At which biaxial strain in the (001) plane does the volume per atom of PbS (rock salt) come to 26.98 Å³, within 0.05 Å³? This is found out here by a series of calculations with PBE, carried out in GPAW. Runs are restricted to a fixed set of settings, namely 0, +0.75, +1.5 and +2.25 %.

At +1.5 %, the first run gives 27.70 Å³.

So far the result is too high. It is known that stretching a crystal usually gives it more volume. Accordingly, 0 % is tried next, and 26.99 Å³ is obtained.

The result is close enough to the target, 26.98 Å³, and no further runs are needed. In total, two runs were made.